The question here is which of 12 films with (010) faces has an electron affinity of 4.0 eV, within 0.1 eV. The electron affinity is calculated one candidate at a time with rev-vdW-DF2 in CP2K. For the relaxation of the crystal structures, PBEsol was used, a different method from the one behind these values. The following table shows the band gap of the candidates, which is known from earlier calculations.

\begin{tabular}{lrrr}
\hline
candidate & crystal structure & film & band gap (eV) \\
\hline
AlGaIn3P5(010) & Imm2 & 4.0 Å & 1.6 \\
GeSnSb2Te3Se2(010) & Cm & 11.8 Å & 0.6 \\
ScAlN2(010) & Cm & 15.4 Å & 1.9 \\
GeSnTe2(010) & Cm & 6.5 Å & 0.3 \\
PdSeS(010) & Pca2\_1 & 5.9 Å & 0.8 \\
Ga2SeS2(010) & Cc & 13.1 Å & 1.3 \\
Y2Si2O7(010) & P2\_1/c & 5.4 Å & 3.6 \\
Al2Ga3Sb4As(010) & Cm & 4.3 Å & 1.2 \\
Ge5C3(010) & Cm & 6.7 Å & 0.2 \\
ScInN2(010) & Cm & 8.9 Å & 1.2 \\
Ge4SnTe5(010) & Cm & 6.3 Å & 0.4 \\
BaS2(010) & C2/c & 9.4 Å & 1.7 \\
\hline
\end{tabular}

Among films with (010) faces, the electron affinity has mostly been found to decrease as the band gap becomes larger in earlier results, so this helped decide which candidate to try next.

BaS2(010) is calculated first, with a result of 2.9 eV.

The result lies below the target, so GeSnTe2(010) is tried next, as its band gap is smaller (0.3 eV). It gives 4.2 eV.

The result lies above the target, so GeSnSb2Te3Se2(010) is tried next, as its band gap is larger (0.6 eV). It gives 4.1 eV.

The result is within the tolerance, which means this crystal is the answer, found after three runs.